For CuBiTe2 (R-3m), the pressure is varied until the volume per atom reaches 24.6 Å³ within 0.1 Å³. All runs use r2SCAN in VASP. Runs are available only at the following settings: 0, 1.5, 3 and 6 GPa.

Starting at 0 GPa, the run returns 26.9 Å³. The result is too high, and because pressure lowers the volume per atom, the search moves to 3 GPa. This run gives 25.7 Å³. The linear estimate from the last two runs is about 5.7 GPa. The run at 6 GPa, the closest available setting, gives 24.7 Å³. That lies within the tolerance, which ends the search.